# Finding the thickness of a film with (100) faces that gives BaLi2GeS4 (I-42m) the wanted minimum direct gap

At which thickness of a film with (100) faces does the minimum direct gap of BaLi2GeS4 (I-42m) reach 2.547 eV, within 0.030 eV? I ran r2SCAN+D3(BJ) calculations in the unnamed plane-wave code to find out. All structures come from an earlier relaxation with r2SCAN. Calculations were possible at 6.7, 10, 13.4 and 16.7 Å, and at no other settings.

At 6.7 Å the result is 3.144 eV. First run: an extreme setting, and the value is too high. There is nothing further out in that direction, so the search moves the other way. 13.4 Å gives 2.610 eV.

Good direction, too small a step. At 16.7 Å the result is 2.529 eV. This one is inside the tolerance, and the search ends with three runs.